For BN (Fmm2), which biaxial strain in the (010) plane brings the band gap to 3.51 eV, within 0.01 eV? We calculate it with rev-vdW-DF2, using Quantum ESPRESSO. The settings we can actually compute are -3.6, -2.4, -1.2 and 0 %, and no others.

We start at 0 % and get 3.37 eV. The first run used a setting at the end of the range. Its result was too low. Only settings on one side remain. The next run uses −1.2 %. It gives 3.44 eV. From the last two runs, a straight line gives about −2.4 %. Closest available is −2.4 %, which gives 3.51 eV. This is close enough to 3.51 eV, within the tolerance. The search ends after three runs.